Calculations with PBEsol in SIESTA are used to find a biaxial strain in the (001) plane for BaCdAs2O7 (P-1). At that setting, the band gap should equal 2.577 eV within 0.007 eV. Calculations are available only at the following settings: -1.5, 0, +1.5 and +3 %.

At 0 %, the starting point, the value is 2.547 eV. The value is below the target. The direction to move is not yet known, so we try +3 %. The result is 2.433 eV. This step took us in the wrong direction. A run at −1.5 %, on the other side, gives 2.579 eV. The result is close enough to 2.577 eV. The search is complete after three runs. By interpolation, the setting for exactly 2.577 eV is about −1.41 %.

The table below lists all runs described above, in the order in which they were made.

| strain (%) | band gap (eV) |
|---|---|
| 0 | 2.547 |
| 3 | 2.433 |
| −1.5 | 2.579 |